Target: an electron affinity of 5.14 eV, within 0.05 eV, among 14 films that contain aluminium. Candidates are calculated sequentially with MS2 in GPAW. The crystal structures were relaxed beforehand with PBE. The candidates and their band gap, as found in earlier calculations, are as follows.

<table>
<tr><th>candidate</th><th>crystal structure</th><th>film</th><th>band gap (eV)</th></tr>
<tr><td>GaAlP2(11-20)</td><td>P3m1</td><td>7.8 Å</td><td>2.13</td></tr>
<tr><td>AlGa2P3(010)</td><td>Imm2</td><td>11.7 Å</td><td>1.45</td></tr>
<tr><td>NaAlGe(100)</td><td>P4/nmm</td><td>4.2 Å</td><td>0.37</td></tr>
<tr><td>AlB2P3(11-20)</td><td>P3m1</td><td>8.5 Å</td><td>0.80</td></tr>
<tr><td>AlP(110)</td><td>zinc blende</td><td>5.8 Å</td><td>0.66</td></tr>
<tr><td>Al2GaAs2P(010)</td><td>Cm</td><td>8.0 Å</td><td>1.49</td></tr>
<tr><td>GaAlAs2(11-20)</td><td>R3m</td><td>8.1 Å</td><td>1.34</td></tr>
<tr><td>Al2O3(11-20)</td><td>R-3</td><td>9.7 Å</td><td>4.02</td></tr>
<tr><td>Al2AsP(11-20)</td><td>R3m</td><td>17.9 Å</td><td>1.34</td></tr>
<tr><td>AlGaInP3(010)</td><td>Cm</td><td>4.0 Å</td><td>2.30</td></tr>
<tr><td>AlGaPN(11-20)</td><td>R3m</td><td>7.1 Å</td><td>1.27</td></tr>
<tr><td>AlGa3As2P2(010)</td><td>Cm</td><td>4.0 Å</td><td>2.07</td></tr>
<tr><td>AlAs(11-20)</td><td>wurtzite</td><td>4.0 Å</td><td>2.29</td></tr>
<tr><td>Al2GaP3(11-20)</td><td>P3m1</td><td>3.9 Å</td><td>2.52</td></tr>
</table>

For films that contain aluminium, earlier calculations indicate that a smaller electron affinity mostly accompanies a larger band gap. The candidates are ranked accordingly.

The search starts with AlAs(11-20). Its electron affinity comes out at 3.64 eV. As the value falls short of the target, a crystal with a smaller band gap is chosen next. This is AlP(110), at 0.66 eV, and the result is 5.12 eV. This is the crystal the search was looking for, so it ends here.